Objective: the biaxial strain in the plane normal to [001] at which YSi (rock salt) has a volume per atom of 24.66 Å³, to within 0.07 Å³. Method: r2SCAN as implemented in the unnamed plane-wave code. Calculations are available only at the following settings: -0.38, 0, +3.28 and +4.17 %.

The first run, at 0 %, gives 24.83 Å³. The result so far is too high. Given that stretching a crystal usually gives it more volume, -0.38 % is chosen next and yields 24.66 Å³. This agrees with the target within the tolerance. The search ends after two runs.